Using revPBE+D3(BJ) in CP2K 2026.2, the effective hole mass was computed candidate by candidate to find, among 8 crystals that contain arsenic, one at 0.134 mₑ within 0.020 mₑ. The geometries were taken from an earlier relaxation with PBEsol.

Prior calculations supplied the minimum direct gap for the candidates, which is tabulated as follows.

```
candidate    structure  minimum direct gap (eV)
Al4Sb3As         P-43m                    1.006
Al3GaInAs5        Imm2                    1.033
Ba8As4H2O       I4/mmm                    0.740
Si2As3PO14          P1                    2.615
Al5SbAs4           R3m                    0.791
Al4GaAs4P          R3m                    1.363
Al2Ga2InAs5      I-4m2                    0.727
SrGa2As2        P2_1/c                    1.282
```

Previous results on crystals that contain arsenic showed the minimum direct gap and the effective hole mass mostly rising together, those with a larger minimum direct gap having a larger effective hole mass. This guided the search.

1. The search started with SrGa2As2 and obtained 0.582 mₑ.
2. This result was too high, so a crystal with a smaller minimum direct gap was taken next: Al4Sb3As, with 1.006 eV, gave 0.183 mₑ.
3. As the result was too high, Al5SbAs4 followed, with a smaller minimum direct gap of 0.791 eV. It gave 0.287 mₑ.
4. The calculation for Al5SbAs4 departed from the rule of thumb and moved the result away from the target, showing that more than the minimum direct gap mattered. We continued the search. Since the value exceeded the target, the next candidate was chosen with a smaller minimum direct gap. The calculation for Al2Ga2InAs5 (0.727 eV) yielded 0.133 mₑ.

The result met the target of 0.134 mₑ within the tolerance, and this crystal was taken as the one sought.